Picking a crystal from chlorine-doped crystals by its change in volume per atom

Which of 12 chlorine-doped crystals has a change in volume per atom of 1.63 %, within 0.20 %? We calculate the change in volume per atom one candidate at a time with PBEsol in the unnamed code. Earlier calculations give the following values of distance to the site's neighbours for the candidates:

```json
[
  {"candidate": "MgSiN2", "crystal structure": "Pna2_1", "defect": "Cl-doped, cell of 32 atoms", "mean distance to neighbours (Å)": 2.294},
  {"candidate": "K2TiWO6", "crystal structure": "Amm2", "defect": "Cl-doped, cell of 30 atoms", "mean distance to neighbours (Å)": 2.529},
  {"candidate": "SbAs5Te7Se2", "crystal structure": "P3m1", "defect": "Cl-doped, cell of 45 atoms", "mean distance to neighbours (Å)": 2.899},
  {"candidate": "MgSe", "crystal structure": "zinc blende", "defect": "Cl-doped, cell of 54 atoms", "mean distance to neighbours (Å)": 2.677},
  {"candidate": "Ag2HgSnSe2S2", "crystal structure": "C2", "defect": "Cl-doped, cell of 32 atoms", "mean distance to neighbours (Å)": 2.990},
  {"candidate": "Zn2GaAgSe4", "crystal structure": "I-42m", "defect": "Cl-doped, cell of 32 atoms", "mean distance to neighbours (Å)": 2.623},
  {"candidate": "TiSiO4", "crystal structure": "P2", "defect": "Cl-doped, cell of 36 atoms", "mean distance to neighbours (Å)": 2.335},
  {"candidate": "ThO2", "crystal structure": "I4/mmm", "defect": "Cl-doped, −2% biaxial strain in the (001) plane, cell of 24 atoms", "mean distance to neighbours (Å)": 2.559},
  {"candidate": "Hg4TeS3", "crystal structure": "P-43m", "defect": "Cl-doped, cell of 32 atoms", "mean distance to neighbours (Å)": 2.837},
  {"candidate": "Zn3Cd2Te2S3", "crystal structure": "R3m", "defect": "Cl-doped, cell of 40 atoms", "mean distance to neighbours (Å)": 2.660},
  {"candidate": "Hf3CN2", "crystal structure": "Immm", "defect": "Cl-doped, cell of 30 atoms", "mean distance to neighbours (Å)": 2.502},
  {"candidate": "Ba2LaRuO6", "crystal structure": "P-1", "defect": "Cl-doped, cell of 40 atoms", "mean distance to neighbours (Å)": 2.378}
]
```

Earlier results for chlorine-doped crystals point to a trend. A larger distance to the site's neighbours mostly comes with a smaller change in volume per atom, so we pick candidates accordingly.

We start with Cl-doped TiSiO4. Its change in volume per atom comes out as 2.35 %. The value is above the target. A larger distance to the site's neighbours is therefore sought, and Cl-doped Ba2LaRuO6 (2.378 Å) is calculated next, giving 1.63 %. That matches the target within the tolerance. This crystal is the one we were looking for.